## Strain along [010] under uniaxial stress as a means of setting the volume per atom of AlIn3Sb2N2 (Pmm2)

The aim is to determine the strain along [010] under uniaxial stress for which AlIn3Sb2N2 (Pmm2) attains a volume per atom of 21.820 Å³, within a tolerance of 0.005 Å³. The calculations are carried out in VASP with PBEsol. Calculations are available only at the following settings: -2.4, -1.6, -0.8 and 0 %.

A first calculation at 0 % returns 21.921 Å³. So far the result is too high. It is known that stretching a crystal usually gives it more volume. The search therefore moves to -0.8 %, which yields 21.880 Å³. The straight line defined by the last two runs meets the target at approximately -1.97 %. The next run is therefore made at -1.6 %, the nearest available setting, giving 21.852 Å³. A straight line through the last two runs reaches the target at about -2.51 %. The nearest available setting is -2.4 %, which gives 21.823 Å³. The result is within the tolerance, so no further run is needed. In total, four runs were made.

The runs described above are listed below in the order in which they were carried out.

| strain (%) | volume per atom (Å³) |
|---|---|
| 0 | 21.921 |
| -0.8 | 21.880 |
| -1.6 | 21.852 |
| -2.4 | 21.823 |